Screening of crystals that contain cadmium for a target value of band gap

A crystal with a band gap of 1.22 eV, within a tolerance of 0.07 eV, is sought among 9 crystals that contain cadmium. Calculations are performed one crystal at a time, with r2SCAN in VASP. These calculations start from structures relaxed with a different method, PBEsol.

Known values of the mean atomic mass for all candidates are given in the following table.

```
candidate,structure,mean atomic mass (u)
CdFeNiPb,P4mm,108.5
ZnCd2SeS2,P3m1,72.2
CdCuAg,Imma,94.6
Mg2ZnCdTe4,Pm,92.1
CdCu2SiTe4,I-42m,97.2
CdTeO4,Pmn2_1,50.7
Cd2Hg2TeSe2S,Pm,118.0
CdCoS2,R3m,58.9
Cd3TeSe2,I4/mmm,103.8
```

Earlier results for crystals that contain cadmium show that those with a higher mean atomic mass mostly have a smaller band gap. This is used to guide the choice of candidates.

1. The search begins with CdCuAg, giving 0.00 eV.
2. As the last result is too low, CdCoS2, with a lower mean atomic mass (58.9 u), was calculated next and gave 0.00 eV.
3. Being below the target, the result points to a lower mean atomic mass. For CdTeO4 (mean atomic mass 50.7 u), the calculation gave 1.76 eV.

After three runs, the search was concluded. According to the guiding rule and the values computed so far, a suitable crystal would be expected to have a mean atomic mass in the range from 50.7 u to 58.9 u. None of the remaining candidates lies in this range. Of the crystals examined, CdTeO4 came closest, with 1.76 eV.